Target: Fermi velocity of Mo2N (R-3m) equal to 4.182 ×10⁵ m/s (tolerance 0.004 ×10⁵ m/s). Varied: strain along [0001] under uniaxial stress. Method: LDA, CP2K. Input structures: relaxed with PBEsol. No runs are provided outside the set -0.75, 0, +0.75 and +1.5 %.

Run 1: +0.75 %, result 4.158 ×10⁵ m/s.

The result is too low. A second point at +1.5 % is needed to establish the direction. It gives 4.143 ×10⁵ m/s.

Fitting a straight line to the last two results puts the target near -0.45 %. The run at -0.75 %, the closest available setting, gives 4.225 ×10⁵ m/s.

The target falls between the values obtained at -0.75 % and +0.75 %, so the next run is at 0 %. Result: 4.184 ×10⁵ m/s.

That lies within the tolerance, so no further runs are made.

Interpolation between runs places exactly 4.182 ×10⁵ m/s at about +0.058 %.

Table of runs, in the order performed:

```
strain (%)	mean Fermi velocity (×10⁵ m/s)
0.75	4.158
1.5	4.143
-0.75	4.225
0	4.184
```